Here is how I searched 9 crystals of space group P-6m2 for a maximum atomic spin moment of 0.6 μB, to within 0.1 μB. Each candidate was calculated separately with PBE in FLEUR. I already had the density of states near the Fermi level of every candidate from previous calculations, listed below.

| candidate | DOS within 0.2 eV of the Fermi level (states/eV per atom) |
|---|---|
| Co5Cu3 | 0.82 |
| Ru6GePb | 1.35 |
| AlCo2Ag | 1.17 |
| CoCuRu2 | 1.01 |
| CoBC | 1.01 |
| Mn3Fe3Sn2 | 0.90 |
| TaMnN2 | 0.54 |
| AlCo2Cu | 1.19 |
| ScCo4Si | 1.16 |

I chose with one rule in mind: for crystals of space group P-6m2, earlier results show the density of states near the Fermi level and the maximum atomic spin moment mostly move in opposite directions, so a higher density of states near the Fermi level points to a smaller maximum atomic spin moment.

For TaMnN2, my first calculation, I got 2.4 μB.

Too high. Next I took Ru6GePb, whose density of states near the Fermi level is higher (1.35 states/eV per atom), and got 0.5 μB.

So this is the crystal I was looking for, and I stopped after two runs.